Determination of the biaxial strain in the (0001) plane yielding a specified density for ZnS (wurtzite)

A density of 4.330 g/cm³, within 0.009 g/cm³, was sought for ZnS (wurtzite) by varying the biaxial strain in the (0001) plane. All runs were performed with PBEsol+D3 in GPAW. The settings available for the runs are limited to -3, -2, -1 and 0 %.

Initially, a value of 4.507 g/cm³ was obtained at -3 %. The result up to this point was too high. This, together with the fact that stretching a crystal usually lowers its density, led to -2 % being calculated next, and 4.446 g/cm³ was obtained. By a linear estimate, the target is reached at about -0.1 %. The run at the nearest setting, 0 %, yielded 4.327 g/cm³. With this, the target was reached to within the tolerance after three runs in total.